Finding the strain along [0001] under uniaxial stress at which Zn3AlGaO6 (R3m) reaches a target uniaxial stress

At which strain along [0001] under uniaxial stress does the uniaxial stress of Zn3AlGaO6 (R3m) reach 6.52 GPa, within 0.60 GPa? Calculations with SevenNet-0 in SevenNet 0.13.0 answer this. Runs can only be done at -3, -1.5, +1.5 and +3 %. Nothing in between is available.

We start at +1.5 % and obtain 3.26 GPa. We know that more stretching needs more tensile stress. With the value so far too low, the next setting to try is +3 %. It gives 6.52 GPa. That is close enough to the target of 6.52 GPa, so the search stops here after two runs.